The aim of this experiment is to find the biaxial strain in the (0001) plane at which Co5Cu (P-3m1) has an in-plane stress of -7.9 GPa, with a tolerance of 0.7 GPa. The runs use PBE in VASP 6.6.1. We can perform runs at -1.6, -0.8, +0.8 and +1.6 %, but at no other settings.

Starting at +1.6 %, the result is 6.1 GPa.
The present result is too high, and more stretching needs more tensile stress. This points to -0.8 % as the next setting. There the value comes out at -3.6 GPa.
A straight line through the last two runs reaches the target at about -1.86 %. The nearest available setting is -1.6 %, which gives -7.6 GPa.
With this the target of -7.9 GPa is met within the tolerance, and the search is complete.